**Selecting from crystals of space group C2/m by target refractive index**

The aim is to find, among 9 crystals of space group C2/m, one with a refractive index of 2.20, to within 0.04. The refractive index is calculated with PBEsol in the unnamed plane-wave code, one candidate at a time. Earlier calculations supply the band gap for the candidates, tabulated here.

| candidate | band gap (eV) |
|---|---|
| Sc3Ga2InN6 | 1.6 |
| SrC2 | 2.3 |
| MgC2 | 2.2 |
| Ca2LaTaO6 | 3.4 |
| Ba2TaBiO6 | 2.4 |
| MgP2O6 | 5.0 |
| CaV2O6 | 2.8 |
| Sc2GaIn2N5 | 1.4 |
| Mg2Nb2O7 | 3.4 |

Earlier results suggest that, within crystals of space group C2/m, the refractive index is mostly lower where the band gap is larger. This informs the next choice.

Candidate one is SrC2: 1.92.

The last result is too low, so a crystal with a smaller band gap comes next: Sc3Ga2InN6, at 1.6 eV. It gives 3.01.

By a linear estimate, the target corresponds to a band gap of about 2.1 eV. Of the remaining candidates, MgC2 is closest at 2.2 eV. Its result is 2.17.

That matches the target of 2.20 within the tolerance, so this is the crystal looked for, found after three runs.